The question is which of 14 crystals that contain germanium has a band gap of 5.90 eV, within 0.20 eV. I calculate the band gap with G0W0@PBE in VASP, one candidate at a time. Structural relaxation was done separately, with PBEsol, before the calculations reported here. Known values of the mean atomic mass for all candidates:

| candidate | structure | mean atomic mass (u) |
|---|---|---|
| SiGeN2O | Cc | 29 |
| GeO2 | P3_121 | 35 |
| GeO2 | I4_1/amd | 35 |
| Si7Ge | I-42m | 34 |
| In2Ge2O7 | C2/m | 44 |
| ZrGe2SnO8 | P-1 | 40 |
| ZrGe2SnO6 | R3m | 45 |
| Si2GePbO8 | C2/m | 39 |
| ZrTiGe2O6 | P4mm | 38 |
| GeO2 | I-42d | 35 |
| HfPtGe | half-Heusler | 149 |
| TiPtGe | half-Heusler | 105 |
| ZrGeO4 | I-4m2 | 38 |
| Si2Ge | I4_1/amd | 43 |

Earlier results for crystals that contain germanium show that those with a higher mean atomic mass mostly have a smaller band gap. This relation guides the choice among the candidates.

For Si2Ge, the first candidate, I get 0.96 eV.

Below the target, so next comes SiGeN2O, whose mean atomic mass is lower at 29 u. It gives 5.97 eV.

This crystal meets the criterion, so I stopped after two runs.